Using LAMMPS with Vashishta, I searched for the biaxial strain in the (001) plane at which the volume per atom of InP (zinc blende) comes to 25.202 Å³, within 0.020 Å³. The runs are limited to the following settings: -0.5, 0, +0.5 and +1 %.

Starting point 0 %, result 25.262 Å³.

The value so far is too high. Since stretching a crystal usually gives it more volume, the next run goes to −0.5 %, which gives 25.151 Å³.

No setting hits the target. −0.5 % and 0 % are neighbours and their results bracket 25.202 Å³, yet both fall outside the tolerance. Best of the two is −0.5 % at 25.151 Å³. Interpolating linearly, the target would be reached near −0.27 %.